Search among crystals of space group R3m that contain phosphorus by minimum optical phonon frequency

Which of 12 crystals of space group R3m that contain phosphorus has a minimum optical phonon frequency of 71.96 cm⁻¹, within 2.00 cm⁻¹, is determined by calculating the minimum optical phonon frequency for one candidate at a time with PET-MAD-S 1.6 in UPET 0.3.1.

The volume per atom of each candidate is known from earlier calculations and is listed below.

```
candidate    volume per atom (Å³)
GaIn4Sb2P3                   28.1
In5As3P2                     27.3
Al3In4P7                     23.4
Al5In2As5P2                  23.7
In5As2P2N                    24.5
Al2AsP                       21.7
Ga2AsP                       21.5
Ga3In2Sb4P                   29.6
AlSbPN                       18.7
Al5SbAsP3                    22.6
In5SbAsP3                    27.9
Ga5SbAsP3                    22.3
```

Earlier results for crystals of space group R3m that contain phosphorus show that those with a larger volume per atom mostly have a lower minimum optical phonon frequency. For crystals of space group R3m that contain phosphorus, this is used to guide the choice.

The search starts with In5SbAsP3, which gives 30.73 cm⁻¹. As the last value lies below the target, Al5SbAsP3, with a smaller volume per atom of 22.6 Å³, follows. It yields 50.78 cm⁻¹. A smaller volume per atom is sought because the last value is too low. The candidate AlSbPN (18.7 Å³) is taken and gives 106.18 cm⁻¹. A linear estimate from the last two results places the target at a volume per atom near 21.1 Å³. The closest remaining candidate is Ga2AsP, at 21.5 Å³, which yields 71.11 cm⁻¹. This crystal is therefore the one sought, and the search ends after four runs.